Calculations with PBE, carried out in Quantum ESPRESSO 7.5, were used to determine the pressure at which the lattice parameter a of BaSrTi2O6 (P4/mmm) equals 3.911 Å within 0.008 Å. Calculations are available only at the following settings: 0, 3, 6 and 12 GPa.

The search begins at 12 GPa, where the result is 3.895 Å. As pressure usually shortens the lattice parameters, and the value obtained so far was too low, the search continued with 6 GPa. The result was 3.933 Å. Between the adjacent settings 6 GPa and 12 GPa the result passes 3.911 Å, but neither setting gives a value within the tolerance. The best available is 12 GPa, which gives 3.895 Å. Interpolating linearly between the two suggests that the target would be reached near 9.5 GPa.